Target minimum direct gap in films with (100) faces

We look for a minimum direct gap of 1.4 eV, within 0.1 eV, among 13 films with (100) faces. Each candidate gets its own PBEsol calculation in VASP 6.6.1.

For each candidate, the mean nearest-neighbour distance is known from earlier calculations. The table shows these values.

| candidate | crystal structure | film | mean nearest-neighbour distance (Å) |
|---|---|---|---|
| Ga3Sb2As(100) | I-4m2 | 10.6 Å | 2.5445 |
| Sr2HfSnO6(100) | I4/m | 11.4 Å | 2.1138 |
| SiO2(100) | rutile | 4.2 Å | 1.6988 |
| MgZn5O6(100) | C2 | 9.7 Å | 1.9239 |
| ZrHfO4(100) | P2_1 | 15.1 Å | 2.0586 |
| HfSnS4(100) | P2_1 | 12.4 Å | 2.4462 |
| Sr2HfTiO6(100) | I4/m | 11.2 Å | 2.0406 |
| KCdSb(100) | P4/nmm | 4.8 Å | 3.0324 |
| Al4GaAs5(100) | Imm2 | 8.0 Å | 2.4370 |
| Sr4MgZnN4(100) | Cmmm | 10.8 Å | 2.1542 |
| MgHg4S5(100) | I-4m2 | 4.1 Å | 2.4400 |
| Al5As4P(100) | I-4 | 17.8 Å | 2.4194 |
| Ga2O3(100) | C2/m | 17.9 Å | 1.8667 |

Earlier work on films with (100) faces links mean nearest-neighbour distance to minimum direct gap. A larger mean nearest-neighbour distance mostly comes with a smaller minimum direct gap. The choice of candidates follows this.

The search begins with Al4GaAs5(100). The result is 1.1 eV.

Below target. We move to a smaller mean nearest-neighbour distance and calculate Al5As4P(100), at 2.4194 Å. This gives 0.6 eV.

The result for Al5As4P(100) moved away from the target, against the rule of thumb. So the mean nearest-neighbour distance is not all that counts. The search continues. Since the result is too low, the next choice is Sr4MgZnN4(100), with a smaller mean nearest-neighbour distance of 2.1542 Å. The calculation gives 0.2 eV.

With Sr4MgZnN4(100), the value went the wrong way. The mean nearest-neighbour distance alone does not decide the outcome. We go on. Since the result is too low, the next choice is Ga2O3(100), with a smaller mean nearest-neighbour distance of 1.8667 Å. The calculation gives 2.2 eV.

Drawing a straight line through the last two points gives a mean nearest-neighbour distance near 1.9817 Å. MgZn5O6(100), at 1.9239 Å, is the nearest remaining choice. It yields 1.5 eV.

This crystal is the one we were looking for. The search ends after five runs.